The aim is to find which of 15 sheets that contain sulfur has a minimum direct gap of 1.73 eV, within 0.06 eV. The minimum direct gap is calculated with rev-vdW-DF2 in VASP 6.6.1, one candidate at a time. Earlier calculations give the mean nearest-neighbour distance of each candidate, as listed in the following table.

| candidate | form | mean nearest-neighbour distance (Å) |
|---|---|---|
| WMoTe3S | single layer | 2.573 |
| Sb4Te2Se3S | 2 layers | 2.875 |
| Pt2SnSe4S2 | 2 layers | 2.480 |
| Zr2Se3S | 3 layers | 2.627 |
| W2TeS3 | 2 layers | 2.464 |
| In4Te2SeS | 2 layers | 2.721 |
| Pb4SeS3 | single layer | 2.799 |
| Cu2WS4 | 4 layers | 2.266 |
| GaS | 3 layers | 2.351 |
| Hg4TeSO8 | single layer | 1.824 |
| Bi2S3 | 3 layers | 2.791 |
| HfPtSe2S2 | single layer | 2.480 |
| Ge4SeS3 | single layer | 2.454 |
| Sn3Se5S | single layer | 2.678 |
| W2TeSe2S | 2 layers | 2.513 |

Earlier results for sheets that contain sulfur show that those with a larger mean nearest-neighbour distance mostly have a smaller minimum direct gap. This guides the choice of candidates. The search begins with WMoTe3S, and the calculation gives 1.13 eV. This is too low, so the next candidate should have a smaller mean nearest-neighbour distance: Cu2WS4, with 2.266 Å. It gives 1.84 eV. Drawing a straight line through the two most recent results points to a mean nearest-neighbour distance near 2.314 Å. Among the crystals left, GaS, at 2.351 Å, is nearest, and its result is 1.76 eV. This is close enough to the target of 1.73 eV, and the search among the crystals ends here.